**A search by surface energy among films that contain sulfur**

Question: which of 12 films that contain sulfur has a surface energy of 0.198 J/m², within 0.020 J/m²? The surface energy is calculated with PET-MAD-S 1.6 in UPET, one candidate at a time. We start from known values. Earlier calculations give the following mean nearest-neighbour distance for the candidates:

| candidate | crystal structure | film | mean nearest-neighbour distance (Å) |
|---|---|---|---|
| CdZnS2(11-20) | P3m1 | 7.9 Å | 2.3355 |
| AlGaS3(100) | C2/m | 15.1 Å | 2.2971 |
| SnPbTeS(010) | Cm | 4.4 Å | 2.7265 |
| Sn2Pb3SeS4(11-20) | R3m | 8.5 Å | 2.6827 |
| Pb2SeS(11-20) | P3m1 | 6.3 Å | 2.6822 |
| CuBiSCl2(100) | Cmcm | 6.0 Å | 2.4286 |
| V5S4(101) | I4/m | 11.8 Å | 2.3236 |
| BeAg2SnS4(100) | I-4 | 14.1 Å | 2.2324 |
| IrS2(001) | Pa-3 | 5.7 Å | 2.2995 |
| Mg3HgTe3S(11-20) | P3m1 | 11.1 Å | 2.6358 |
| Cd2PbS3(100) | Imm2 | 4.2 Å | 2.5028 |
| ReTeS(001) | F-43m | 15.3 Å | 2.4584 |

For films that contain sulfur, a larger mean nearest-neighbour distance mostly goes with a lower surface energy. We use this to pick the next candidate.

IrS2(001) is calculated first. It gives 0.651 J/m².

Since the result is too high, the next candidate has a larger mean nearest-neighbour distance. This is Cd2PbS3(100), with 2.5028 Å. Its result: 0.281 J/m².

Too high. Next comes a crystal with a larger mean nearest-neighbour distance, Mg3HgTe3S(11-20) (2.6358 Å). Result: 0.253 J/m².

The result is above the target. So the next pick is Pb2SeS(11-20), with a larger mean nearest-neighbour distance of 2.6822 Å. It gives 0.464 J/m².

Pb2SeS(11-20) breaks the rule of thumb. Its result lies further from the target. Other factors besides the mean nearest-neighbour distance matter. The search continues. Since the result is too high, the next candidate has a larger mean nearest-neighbour distance. This is SnPbTeS(010), with 2.7265 Å. Its result: 0.166 J/m².

Draw a straight line through the last two results. The target falls at a mean nearest-neighbour distance of roughly 2.7217 Å. Next: Sn2Pb3SeS4(11-20), with 2.6827 Å. It gives 0.194 J/m².

That is close enough to 0.198 J/m². This crystal is the answer.